Of 10 crystals of space group R3m, one is sought whose minimum direct gap is 0.44 eV, within 0.07 eV. Runs use LDA in FLEUR, one candidate after another. Before these calculations, each structure was relaxed using PBE+D3(BJ). The candidates, with their known mean atomic mass:

| candidate | mean atomic mass (u) |
|---|---|
| AlBiO3 | 56.8 |
| YAlO3 | 32.8 |
| Bi2Sb2Te3S3 | 114.0 |
| Sc2Te2Se | 84.8 |
| BiSbTeSe2 | 123.3 |
| Bi2Te2S | 141.0 |
| Sb2Te2Se | 115.5 |
| As2Te2S | 87.4 |
| Sb2Te2S | 106.2 |
| MgZnBrN | 45.9 |

In earlier results for crystals of space group R3m, the minimum direct gap was mostly smaller where the mean atomic mass was higher. This rule, limited to crystals of space group R3m, informs the selection. For MgZnBrN, the first candidate, the minimum direct gap is 1.23 eV. Since the value is too high, Sc2Te2Se is chosen for its higher mean atomic mass of 84.8 u. Its result is 0.96 eV. Above the target, so the search moves to a higher mean atomic mass. Sb2Te2S, with 106.2 u, gives 0.45 eV. This is the crystal that was looked for, so the search ends here.